**Selecting among crystals of space group Pmm2 that contain arsenic by bulk modulus**

We look among 8 crystals of space group Pmm2 that contain arsenic for one with a bulk modulus of 116.8 GPa, to within 1.0 GPa. Each candidate is calculated separately with PBEsol in GPAW 26.7.0.

The mean nearest-neighbour distances of the candidates, known from earlier calculations, are as follows:

```
candidate  mean nearest-neighbour distance (Å)
Al8SbAs7                                 2.471
Ga4SbAs3                                 2.486
GaAl3As4                                 2.461
GaB3As4                                  2.125
Al8As7P                                  2.439
AlInBiAs                                 2.609
AlBSbAs                                  2.283
GaInSbAs                                 2.585
```

In earlier results for crystals of space group Pmm2 that contain arsenic, candidates with a larger mean nearest-neighbour distance mostly showed a lower bulk modulus. That trend guides the selection here.

Run 1: Ga4SbAs3, giving 63.9 GPa.

That is below the target, so the next candidate should have a smaller mean nearest-neighbour distance: GaB3As4, whose mean nearest-neighbour distance is 2.125 Å. It gives 116.4 GPa.

This is close enough to the target, and the search among the candidates ends here after two runs.